Calculations with PBEsol in Quantum ESPRESSO are used to locate the pressure at which the lattice parameter a of Na3SbO3 (I-43m) equals 9.161 Å to within 0.020 Å. Runs are available only at 0, 3, 6 and 9 GPa.

A first calculation at 3 GPa yields 9.315 Å. Because pressure usually shortens the lattice parameters, a value that is too high calls for a move toward 6 GPa. That run gives 9.168 Å. With 9.168 Å at 6 GPa, the target of 9.161 Å is reached after two runs.